The task is to find the biaxial strain in the (0001) plane at which NdOF (R-3m) has a mean nearest-neighbour distance of 2.320 Å, to within 0.003 Å. The mean nearest-neighbour distance is calculated with PBEsol in VASP. The available settings are -4.5, -3, -1.5 and 0 %, and no other values can be run.

A first run is made at -1.5 %, and it gives 2.365 Å.

It is known that stretching a crystal usually moves its atoms apart. Since the value so far is too high, this points the search toward -3 %, and that setting gives 2.342 Å.

A straight line through the last two runs reaches the target at about -4.4 %. The nearest available setting is -4.5 %, which gives 2.319 Å.

No more runs are needed, since this result is within the tolerance of the target.